# The pressure that gives CsBiF4 (R-3m) a chosen density

The density of CsBiF4 (R-3m) should come to 6.15 g/cm³, within 0.03 g/cm³. The pressure that achieves this is sought with r2SCAN in GPAW. At 0, 1.5, 3 and 6 GPa a run is possible, and at no other setting.

Starting at 0 GPa yields 5.82 g/cm³. Current value: too low. It is known that pressure raises the density. Accordingly, 3 GPa comes next and gives 6.15 g/cm³. That is within the tolerance of the target, so the search ends.